Which biaxial strain in the (0001) plane gives the wanted density for Ta4NbC5 (R-3m)

I look for the biaxial strain in the (0001) plane that gives Ta4NbC5 (R-3m) a density of 12.566 g/cm³, within 0.020 g/cm³. Method: SevenNet-0, run in SevenNet. I have no settings other than 0, +1, +2 and +3 % to work with.

Starting point 0 %. Result: 12.881 g/cm³. I need to correct a value that is too high. Given that stretching a crystal usually lowers its density, the setting to try is +2 %. It yields 12.665 g/cm³.

A straight line through the last two runs reaches the target at about +2.9 %. The nearest setting available is +3 %, which gives 12.555 g/cm³. That meets the target of 12.566 g/cm³, and I end the search.

The table lists every run so far, in the order of execution.

| strain (%) | density (g/cm³) |
|---|---|
| 0 | 12.881 |
| 2 | 12.665 |
| 3 | 12.555 |